To pin down the share of Sn replaced by Ge at which WSnO5 (Cm) had a formation energy of -1.8469 eV/atom, within 0.0010 eV/atom, a series of PBEsol runs was made in VASP. Only a fixed set of settings was available for the simulations: 0, 33.3, 66.7 and 100 %.

The first run, at 0 %, gave -1.8728 eV/atom.
The first run had used the setting at one end of the range, and its value came out too low. That left only settings on one side, so the next run used 66.7 %, which gave -1.8588 eV/atom.
The change was in the right direction but too small, so 100 % was tried next and gave -1.8467 eV/atom.
That was close enough to -1.8469 eV/atom, and the search ended after three runs.
An interpolation between the runs put the exact value of -1.8469 eV/atom at about 99.4 %.